The aim is to find the biaxial strain in the (0001) plane that brings the Fermi velocity of TiTe2 (CdI2 type) to 4.170 ×10⁵ m/s, within 0.030 ×10⁵ m/s. Each run is a PBE+D3(BJ) calculation in the unnamed code. For reference, the available settings are 0, +1, +2 and +3 %, and no others.

The first run, at 0 %, gives 4.565 ×10⁵ m/s. A value above the target at the outermost setting leaves settings on one side only. The next, +1 %, yields 4.380 ×10⁵ m/s. From the last two runs, a linear estimate gives roughly +2.1 %. The next run is at +2 %, the nearest available setting, with a result of 4.175 ×10⁵ m/s. With this, the target of 4.170 ×10⁵ m/s is reached within the tolerance, and no further runs are needed.

The table below lists every run described above, in the order in which they were made.

| strain (%) | mean Fermi velocity (×10⁵ m/s) |
|---|---|
| 0 | 4.565 |
| 1 | 4.380 |
| 2 | 4.175 |